Using r2SCAN in VASP, we searched for the biaxial strain in the (001) plane at which the band gap of BaZrTiSnO6 (P4mm) equalled 1.43 eV within 0.01 eV. Only -2.25, -1.5, -0.75 and 0 % were open to calculation, so the answer had to be chosen from among these values.

Starting at 0 %, we found 1.48 eV. With the first run at the end of the available range and its result too high, every remaining candidate lay on one side. We took -0.75 % next and obtained 1.43 eV. This fell within the tolerance, so the search was complete after two runs.